Which of 11 crystals that contain tellurium reaches a minimum direct gap of 1.3 eV, within 0.1 eV? To answer this, I computed the minimum direct gap of one candidate at a time with revTPSS in VASP 6.6.1. The mean nearest-neighbour distance of every candidate is known from earlier calculations and is given in the following table.

```
candidate     structure  mean nearest-neighbour distance (Å)
Zn4Te3Se          P-43m                                2.545
Pb3Te2Se          P-3m1                                3.163
Mg4Te3Se          P-43m                                2.689
Pb3Te2S           P-3m1                                3.116
CdTe        zinc blende                                2.838
Zn3TeSeS           Imm2                                2.428
Cd2TeSe            P3m1                                2.710
HgPbTeSe           P3m1                                2.842
Ge4SnTe4Se           Cm                                2.802
Ga2TeS2          I4_1md                                2.354
MgCdTe2            P3m1                                2.819
```

I chose candidates using a trend seen in earlier results for crystals that contain tellurium: those with a larger mean nearest-neighbour distance mostly have a smaller minimum direct gap. I started the search with Pb3Te2Se, whose minimum direct gap came out as 0.7 eV. The result lies below the target, which calls for a smaller mean nearest-neighbour distance. I took HgPbTeSe, at 2.842 Å, and its calculation gave 0.5 eV. The calculation for HgPbTeSe departs from the rule of thumb, moving away from the target. Other factors besides the mean nearest-neighbour distance evidently play a role. I proceeded with the search. With the result too low, I selected Zn3TeSeS, which has a smaller mean nearest-neighbour distance of 2.428 Å. It yielded 1.3 eV. This crystal is therefore the one I was looking for.